Adjusting the thickness of a film with (11-20) faces to set the ionisation energy of In2SbAs (R3m)

To determine at which thickness of a film with (11-20) faces the ionisation energy of In2SbAs (R3m) comes to 4.96 eV (within 0.01 eV), we performed a series of PBEsol calculations with VASP. Runs can be carried out only at 4.5, 6.7, 8.9 and 11.1 Å, with no intermediate settings.

The first run, at 6.7 Å, gives 4.76 eV. With the value below the target and only one point available, we added a run at 8.9 Å, which yields 4.75 eV. The last step went in the wrong direction, so the next run was made on the other side, at 4.5 Å, giving 4.96 eV. With this result inside the tolerance, the search stops, having taken three runs in total.

For completeness, every run discussed in this section is collected in the following table in chronological order.

```
thickness (Å)  ionisation energy (eV)
6.7                              4.76
8.9                              4.75
4.5                              4.96
```